Among 14 crystals of four elements, one with an effective electron mass of 0.62 mₑ, within 0.06 mₑ, is sought. Calculations use PBEsol in CP2K, one candidate per run. Structures: relaxed in advance with r2SCAN, not with the method used for these values.

For each candidate, band gap is already available from earlier calculations:

```
candidate             band gap (eV)
Sr2TiSnO6 (P4/mmm)            1.850
BaZrAl2O6 (I-42m)             2.975
SrPtTeO6 (P312)               2.240
LaHfNO2 (I2_12_12_1)          2.341
Sr2ZrPbO6 (Fm-3m)             2.683
AlGaI6O18 (P3)                3.211
Li2WSnO6 (R3)                 2.772
KLaHfO4 (P4/nmm)              3.558
ScAlGa2N4 (Pm)                2.662
BaBiAsO6 (P312)               1.923
La3Y3Ta2O14 (C2)              3.631
Si2GeSnO8 (Imm2)              2.516
Rb2Au2ICl5 (P1)               0.551
CaZnC2O6 (R-3)                3.971
```

For crystals of four elements, earlier results show that those with a larger band gap mostly have a larger effective electron mass. The next candidate is chosen on this basis. The first candidate is Rb2Au2ICl5, with an effective electron mass of 0.19 mₑ. Since the value falls short of the target, Sr2TiSnO6 is chosen next for its larger band gap of 1.850 eV. Result: 0.63 mₑ. This crystal meets the target of 0.62 mₑ within tolerance. The search ends after two runs.